The question is which biaxial strain in its plane brings the minimum direct gap of WMoO6 (single layer) to 2.80 eV, with a tolerance of 0.03 eV. It is answered with SCAN calculations in VASP 6.6.1. Before the present calculations, each structure was relaxed with r2SCAN. The available settings are limited to -1, 0, +1 and +2 %.

At 0 %, the first calculation gives 2.59 eV. The value is too low. A single run gives no direction, so a second run follows at +1 %, giving 2.75 eV. Moving further in the same direction to +2 % gives 2.88 eV. Between +1 % and +2 % no further setting is available, and the target of 2.80 eV falls between their results. Neither is close enough. +1 % comes nearest with 2.75 eV. A linear estimate puts the target at roughly +1.4 %.

Runs described in this section are collected below in the order they were carried out.

| strain (%) | minimum direct gap (eV) |
|---|---|
| 0 | 2.59 |
| 1 | 2.75 |
| 2 | 2.88 |